At which pressure would the density of V3GeN (Cmcm) come to 6.83 g/cm³, within 0.02 g/cm³? We answered this with r2SCAN runs in the unnamed plane-wave code. Only the settings 0, 2.5, 5, 7.5 and 10 GPa were accessible to the calculations.

We started at 0 GPa, which gave 6.78 g/cm³. So far the value had been too low. As pressure raises the density, the search continued at 5 GPa, where the result was 6.94 g/cm³. A linear estimate from the last two runs put the target near 1.6 GPa, so we ran at 2.5 GPa, the closest setting available. It gave 6.86 g/cm³. The target of 6.83 g/cm³ fell between the results of two adjacent settings, 0 GPa and 2.5 GPa. Neither was within the tolerance, so the search found no setting. The closest result, 6.86 g/cm³, came from 2.5 GPa. A linear estimate placed the target near 1.6 GPa.